Using rVV10 in the unnamed plane-wave code, I searched for the strain along [100] under uniaxial stress at which Mo4Se7S (Pm) has an effective hole mass of 1.02 mₑ, to within 0.01 mₑ. The available runs cover -2, -1, 0, +1 and +2 % and nothing in between.

Starting at 0 %, I obtain 0.96 mₑ. The result lies below the target. I do not yet know which way to go, so I try +2 %, which gives 0.91 mₑ. From a straight line through the last two runs I expect the target near -2.4 %, so I go to -2 %, the closest available. The result is 1.02 mₑ. This lies close enough to the target of 1.02 mₑ, and I stopped after three runs.